Dependence of the ionisation energy of MoTe2 (single layer) on biaxial strain in its plane

At which biaxial strain in its plane does the ionisation energy of MoTe2 (single layer) come to 5.094 eV, within 0.010 eV? This is determined from LDA calculations carried out in VASP. Within the present scheme, calculations are possible exclusively at -2.4, -1.2, 0, +1.2 and +2.4 %.

The first run, at +1.2 %, gives 5.198 eV.

This is too high, and a single run does not show in which direction to move. A second run is therefore made at -1.2 %, giving 5.098 eV.

With this result inside the tolerance, the search ends.